**Searching crystals of four elements for a chosen longitudinal speed of sound**

We are looking for a crystal with a longitudinal speed of sound of 5.22 km/s, within 0.20 km/s, among 14 crystals of four elements. The longitudinal speed of sound of each candidate is calculated with PET-MAD-S 1.6 in UPET, one by one.

From previous calculations, the candidates have these values of mean nearest-neighbour distance:

| candidate | structure | mean nearest-neighbour distance (Å) |
|---|---|---|
| YScAl4N6 | Pm | 1.98 |
| La2Ga4Pd3Ir | P4mm | 2.66 |
| LuAlGa2S6 | R3 | 2.41 |
| ScAl2GaN4 | R-3m | 2.08 |
| ZrHf2Ti2N5 | R3m | 2.20 |
| Zr10AlGaPb6 | P-31m | 2.90 |
| Zn3Cd2SeS4 | R3m | 2.41 |
| Al2Ga4As3P3 | P1 | 2.39 |
| MgZnTeSe | Pmm2 | 2.56 |
| TaNb2W3C5 | Cm | 2.17 |
| CsRbPdCl6 | F-43m | 2.62 |
| SrZnNF | P4/nmm | 2.27 |
| HfSi3Ge2N8 | Cm | 1.87 |
| Ta2NbW2C5 | R-3m | 2.20 |

The choice is guided by a pattern seen earlier in crystals of four elements. Those whose mean nearest-neighbour distance is larger mostly have a lower longitudinal speed of sound.

The search begins with Zr10AlGaPb6, giving 4.26 km/s.

The value lies below the target. A crystal with a smaller mean nearest-neighbour distance should help, so La2Ga4Pd3Ir (2.66 Å) is next, giving 3.69 km/s.

With La2Ga4Pd3Ir, the value moved away from the target rather than toward it. The mean nearest-neighbour distance is a guide, not the whole answer, so we carry on. Since the value falls short, we look for a smaller mean nearest-neighbour distance and choose LuAlGa2S6, with 2.41 Å. Its result is 5.29 km/s.

This crystal fits the target of 5.22 km/s, and the search ends here.